Task: search 12 crystals with the cubic perovskite structure for a mean nearest-neighbour distance of 2.3367 Å within 0.0400 Å, running AM05 in SIESTA 5.4.2 for one candidate at a time. The candidates, with their known mean atomic mass:

```
candidate,mean atomic mass (u)
MgHfO3,50.16
SnPbO3,74.78
BaPbO3,78.51
SrTiO3,36.70
CaTiO3,27.19
RbCdBr3,87.52
CsGeBr3,89.05
SrSnO3,50.87
AgSbO3,55.53
CaHfO3,53.31
TiSnO3,42.91
BaZrO3,55.31
```

Earlier results for crystals with the cubic perovskite structure show that a higher mean atomic mass mostly goes with a larger mean nearest-neighbour distance. This guides the choice.

1. We start with CsGeBr3: 2.9971 Å.
2. Since the value is too high, MgHfO3 follows, its mean atomic mass being lower at 50.16 u. It yields 2.1919 Å.
3. A linear estimate places the target at about 57.15 u in mean atomic mass. Of the remaining crystals, AgSbO3 (55.53 u) is nearest. Result: 2.1634 Å.
4. AgSbO3 goes the wrong way, contrary to the rule of thumb. So mean atomic mass is not the whole story. We go on. To bring the value up, we choose a higher mean atomic mass. SnPbO3 has 74.78 u and gives 2.2271 Å.
5. The result is below the target, so we move to a higher mean atomic mass and take BaPbO3, at 78.51 u. Result: 2.3458 Å.

BaPbO3 gives 2.3458 Å, close enough to 2.3367 Å. Five runs were needed.